Calculations with PBEsol in SIESTA serve to locate the thickness of a film with (110) faces at which InAgSe2 (I-42d) reaches a band gap of 1.48 eV, within 0.03 eV. All calculations start from structures previously relaxed with r2SCAN. The available settings were limited to 6.6, 8.8, 10.9 and 13.1 Å.

The search begins at 10.9 Å, with a result of 1.06 eV.
This is too low, and one run does not show which way to go, so a second run is made at 13.1 Å. It gives 0.89 eV.
Reversing direction, the next run is made at 6.6 Å and gives 1.50 eV.
Here the target of 1.48 eV is met within the tolerance, after three runs in total.